### Tuning the strain along [100] under uniaxial stress to reach a chosen band gap for Si3Ge5Sn2 (C2)

Task: find the strain along [100] under uniaxial stress that gave Si3Ge5Sn2 (C2) a band gap of 0.468 eV, to within 0.030 eV. The calculations were done with GLLB-SC in GPAW 26.7.0. All crystal structures had been relaxed beforehand with PBEsol. The available settings were -3, -2, -1 and 0 %, and no calculations were made between or beyond them.

A first run was made at 0 %. It gave 0.863 eV. With the first run at the end of the available range and its result too high, every remaining candidate lay on one side. We took −1 % next and obtained 0.668 eV. Drawing a straight line through the last two results, we estimated the target at about −2.0 %. We ran at −2 %, the nearest available setting, and obtained 0.474 eV. With the result inside the tolerance around the target of 0.468 eV, the search finished after three runs.